### Tuning the band gap of Mg2SiGeO6 (R3) by biaxial strain in the (0001) plane

At which biaxial strain in the (0001) plane does the band gap of Mg2SiGeO6 (R3) come to 4.703 eV, within 0.020 eV? Calculations with PBEsol in GPAW answer this. Runs are available only at the following settings: -0.5, 0, +0.5 and +1 %.

The first run, at 0 %, gives 4.591 eV.

That is too low. One run does not show which way to go, so a second run follows at +1 %. It gives 4.353 eV.

A linear estimate from the last two runs points to about −0.47 %. The run is made at −0.5 %, the nearest available setting, and yields 4.690 eV.

That is within the tolerance of the target, so the search ends after three runs in total.